The aim was to find the biaxial strain in its plane for which the band gap of Bi2Te3 (single layer) equals 0.74 eV within 0.01 eV. All runs used LDA in FLEUR MaX-R8.1. These calculations were performed on structures relaxed earlier with PBEsol. Calculations are available only at the following settings: -1, 0, +1 and +2 %.

At 0 %, the calculation gives 0.94 eV.
As the result lies above the target and a single run does not indicate which way to proceed, we tried −1 %, which gives 1.01 eV.
From a linear estimate based on the last two runs, the target should be reached near +2.9 %. The run at +2 %, the nearest available setting, gives 0.75 eV.
This agrees with the target of 0.74 eV within the tolerance, and the search ends after three runs.